Aim: among 10 crystals that contain indium, find one with a mean nearest-neighbour distance of 2.5620 Å, within 0.0300 Å. Candidates are calculated one by one with PBEsol in the unnamed plane-wave code. Known mean atomic mass of the candidates:

| candidate | structure | mean atomic mass (u) |
|---|---|---|
| InGaZnO4 | R3m | 45 |
| Al2GaInSbAs3 | P1 | 73 |
| GaInSbAs | Cm | 95 |
| Ga2In5N7 | R3m | 58 |
| InAu6Sn | Fm-3m | 177 |
| GaIn4N5 | R-3m | 60 |
| GaIn3Sb2N2 | Pm | 86 |
| GaInP2 | Ima2 | 62 |
| Ti2InN | R3m | 56 |
| GaInBiSb | P3m1 | 129 |

Among crystals that contain indium, those whose mean atomic mass is higher have mostly shown a larger mean nearest-neighbour distance in earlier results. The search uses this as a guide.

First candidate: InAu6Sn, with a mean nearest-neighbour distance of 2.9524 Å.

To come down, the next choice is GaInBiSb, whose mean atomic mass of 129 u is lower. It gives 2.7584 Å.

Linear estimate: a mean atomic mass of about 80 u. Nearest remaining candidate GaIn3Sb2N2 (86 u), result 2.2457 Å.

To go up, the next choice is GaInSbAs, whose mean atomic mass of 95 u is higher. It gives 2.5609 Å.

With this result the search has found its crystal, after four runs.